## Matching a desired effective electron mass within crystals of three elements

Which of 10 crystals of three elements has an effective electron mass of 0.347 mₑ, within 0.020 mₑ? Candidates are calculated one at a time with BEEF-vdW in VASP 6.6.1.

We list the band gap of the candidates in the table below. The values are taken from earlier calculations.

```
candidate         structure  band gap (eV)
HfSiS4             I4_1/amd          1.746
ZnSnO3                  R3c          1.130
Al5Sb2As3              Imm2          0.937
Sr2SiO4              I4/mmm          4.204
LuBiO4               I4_1/a          0.622
AlIn4P5                 R3m          0.803
VGaO4                  P2/c          1.404
NaBeBi             P6_3/mmc          0.703
Sr2PbO4              I4/mmm          1.185
YGaO3      cubic perovskite          2.813
```

Earlier results for crystals of three elements show that those with a larger band gap mostly have a larger effective electron mass. This guides the choice among the candidates.

1. The first candidate is YGaO3, with an effective electron mass of 0.532 mₑ.
2. The result is above the target. A smaller band gap is chosen next: HfSiS4, with 1.746 eV, which gives 0.352 mₑ.

This value is within the tolerance. The search ends with this crystal, after two runs.